### Search over biaxial strain in its plane for a target mean nearest-neighbour distance of ZrSnTeSe3 (single layer)

The task was to determine at which biaxial strain in its plane ZrSnTeSe3 (single layer) has a mean nearest-neighbour distance of 2.6819 Å to within 0.0010 Å. I answered it with PBEsol runs in VASP 6.6.1. My runs are restricted to a fixed set of settings, namely -1.5, 0, +1.5 and +3 %.

I started at 0 % and obtained 2.6913 Å.

The last value was too high. Because stretching a crystal usually moves its atoms apart, I chose -1.5 % for the next run, and it gave 2.6821 Å.

The result lies within the tolerance of the target, so no further runs are needed.